## Band gap across crystals that contain nitrogen: looking for a match

Target: a band gap of 5.07 eV, within 0.10 eV, among 10 crystals that contain nitrogen. Calculations are B3LYP in VASP, one candidate per run. The crystal structures had been relaxed with LDA before these calculations. Candidates with their mean atomic mass, known in advance:

| candidate | structure | mean atomic mass (u) |
|---|---|---|
| Zr2SiN4 | Pm | 38.1 |
| Sc2AlInN4 | Pmmm | 36.0 |
| Hf2SiN4 | Pm | 63.0 |
| HfSi5N8 | I-4 | 30.8 |
| Si2GeN4 | P1 | 26.4 |
| Sc3InN4 | Pmmm | 38.2 |
| ScAl2InN4 | Pmmm | 33.7 |
| Si5GeN8 | I-4 | 23.2 |
| Ge2SiN4 | Pm | 32.8 |
| SiC2N4 | Pm | 15.4 |

I go by a trend among crystals that contain nitrogen: a higher mean atomic mass usually comes with a smaller band gap.

1. Candidate 1 is Si5GeN8. Result: 5.72 eV.
2. The result is above the target, so I picked HfSi5N8, with a higher mean atomic mass of 30.8 u. Result: 5.33 eV.
3. The last two results point, along a straight line, to a mean atomic mass near 35.9 u. I ran Sc2AlInN4, whose mean atomic mass is 36.0 u, and got 2.42 eV.
4. By a straight line through the last two points, the target lies at a mean atomic mass of about 31.3 u. Of the candidates left, Ge2SiN4 is closest with 32.8 u. It gives 5.12 eV.

This is within tolerance, so the search ends here after four runs.